### Which of the crystals of space group I-4m2 has the wanted minimum direct gap

The task is to find, among 9 crystals of space group I-4m2, a crystal whose minimum direct gap is 3.76 eV within 0.10 eV. Calculations with revPBE in Quantum ESPRESSO treat one candidate after another. The geometries come from an earlier relaxation with PBEsol. Each candidate's mean atomic mass is already available, as listed here.

```
candidate    mean atomic mass (u)
ZrTiO4                         34
AlGa2AsP2                      51
MgCd4Te3Se2                   101
Hf2SiPbO8                      60
Hf2TiSiO8                      47
Hf2SiGeO8                      49
ZrHf2SiO8                      50
Al3Sb2P                        59
Hf2SiSnO8                      53
```

Previous work on crystals of space group I-4m2 shows that their mean atomic masses and minimum direct gaps mostly move in opposite directions, which guides the selection.

The first candidate is Hf2TiSiO8, with a minimum direct gap of 3.88 eV. Since the value exceeds the target, Hf2SiGeO8 follows, with a higher mean atomic mass of 49 u. It yields 5.08 eV. For Hf2SiGeO8 the value went the wrong way, although the rule of thumb suggested otherwise. The mean atomic mass alone does not decide the outcome. Since the value exceeds the target, Hf2SiPbO8 follows, with a higher mean atomic mass of 60 u. It yields 2.30 eV. Based on a straight line through the last two values, the target lies at a mean atomic mass of approximately 54 u. The closest candidate not yet calculated is Hf2SiSnO8, at 53 u, and its result is 3.70 eV. This crystal is therefore the one sought, and the search ends after four runs.